Which of 13 crystals that contain nitrogen has an elastic constant C11 of 861.85 GPa, within 30.00 GPa? The elastic constant C11 is calculated for one candidate at a time with rVV10 in the unnamed plane-wave code. The table lists the formation energy of every candidate, taken from earlier calculations.

| candidate | formation energy (eV/atom) |
|---|---|
| CuH12C4N20F2 (P4nc) | −0.111 |
| B6AsN5 (R32) | −0.685 |
| InBPN (P-6m2) | 0.373 |
| B6PN5 (R32) | −0.854 |
| ZnCdC2N4 (R-3m) | −0.030 |
| B3AsN2 (P6_3/mmc) | 0.428 |
| CuH12C4N20Cl2 (P4nc) | −0.030 |
| BN (P6_3/mmc) | −1.322 |
| B2PN (P-6m2) | 0.100 |
| ZnCN2 (R-3m) | −0.092 |
| AlN (P-6m2) | −1.091 |
| Sc5InSbN5 (P3m1) | −1.283 |
| BN (R3m) | −1.324 |

Within crystals that contain nitrogen, earlier results link a higher formation energy to a lower elastic constant C11 in most cases. This points the search to the next candidate.

For B6AsN5, calculated first, the result is 669.52 GPa. To raise the result, we choose AlN, whose formation energy of −1.091 eV/atom is lower. The calculation gives 408.63 GPa. Against the rule of thumb, AlN lies further from the target. Other factors than the formation energy play a part, and we go on. Since the value falls short of the target, BN (R3m) follows, with a lower formation energy of −1.324 eV/atom. It yields 867.22 GPa. With a value this close to the target of 861.85 GPa, this crystal is the answer, found after three runs.